# Selecting from crystals of space group R-3m by band gap

The search covers 9 crystals of space group R-3m and seeks a band gap of 1.26 eV, within 0.20 eV, using r2SCAN+SOC in the unnamed code for one candidate after another. The calculations use crystal structures relaxed beforehand with another method, LDA. The candidates and their known mean atomic masses are as follows.

```
candidate  mean atomic mass (u)
TiWC2                     63.93
Ag2BrCl                   82.77
CdPbTe2                  143.70
Li2BrCl                   32.31
Au2BrCl                  127.32
Y2ScInN4                  49.20
Na2BrCl                   40.33
Cu2BrCl                   60.61
Zr2HfWF12                 48.30
```

The search relies on a trend from earlier results for crystals of space group R-3m: where the mean atomic mass is higher, the band gap is mostly smaller.

The first result, for Au2BrCl, is 0.00 eV.

The value is too low, so Ag2BrCl, with a lower mean atomic mass of 82.77 u, comes next and gives 1.28 eV.

The search ends here, after two runs, with this crystal as the answer.